Among 10 crystals of space group P3m1, a crystal with a maximum zone-centre phonon frequency without LO shift of 804.5 cm⁻¹ ± 20.0 cm⁻¹ is sought. Candidates are calculated one by one with PBE in the unnamed code. Table: mean nearest-neighbour distance of the candidates, from earlier calculations.

| candidate | mean nearest-neighbour distance (Å) |
|---|---|
| Al3CuPt | 2.4926 |
| ZnPbSe2 | 2.6098 |
| Mg2Cd2TeSe3 | 2.6507 |
| CaTiSeO2 | 2.1644 |
| AlGaAs2N4 | 1.9338 |
| CdPbTeSe | 2.8070 |
| Mg2Zn2TeSe3 | 2.5631 |
| Al2InAsP2 | 2.4203 |
| MgSnN2 | 2.0650 |
| Mg2Hg2TeSe3 | 2.6627 |

For crystals of space group P3m1, earlier results indicate that the maximum zone-centre phonon frequency without LO shift is mostly lower when the mean nearest-neighbour distance is larger. This is used to select candidates. The first candidate is Al3CuPt. Its maximum zone-centre phonon frequency without LO shift comes out as 360.8 cm⁻¹. The result is too low. AlGaAs2N4, with a smaller mean nearest-neighbour distance of 1.9338 Å, follows and gives 810.3 cm⁻¹. With a deviation from 804.5 cm⁻¹ inside the tolerance, this crystal is the one sought.